Searching among crystals that contain oxygen for a prescribed Debye temperature

Which of 11 crystals that contain oxygen attains a Debye temperature of 403.3 K, within a tolerance of 10.0 K? Candidates are calculated in turn, at the SevenNet-0+D3(BJ) level in SevenNet 0.13.0.

Earlier calculations give the volume per atom of each candidate, as listed in the table below.

\begin{tabular}{lrr}
\hline
candidate & structure & volume per atom (Å³) \\
\hline
NaHf2BiO6 & P4/mmm & 13.614 \\
BaZr2O5 & C2/m & 15.494 \\
Sr2ScTaO6 & C2/m & 13.199 \\
Sr2ZrTiO6 & Amm2 & 13.542 \\
ZrAl2PbO6 & P4/mmm & 10.323 \\
ScTaO4 & P2\_1 & 10.929 \\
Ti2Si3SnO12 & P1 & 15.395 \\
Cs2CdS2O6 & R-3m & 17.335 \\
GaInCu2O4 & Pmma & 12.560 \\
SrTaNO2 & P4mm & 13.363 \\
SiGeSn2O8 & Pmmm & 10.648 \\
\hline
\end{tabular}

Which candidate to try is decided with reference to crystals that contain oxygen, for which earlier work shows that a larger volume per atom is mostly accompanied by a lower Debye temperature.

The calculation for Sr2ZrTiO6, the first candidate, yields 420.0 K. This is too high, so a crystal with a larger volume per atom is taken next: NaHf2BiO6, whose volume per atom is 13.614 Å³. It gives 407.7 K. NaHf2BiO6 meets the target with 407.7 K, after two runs.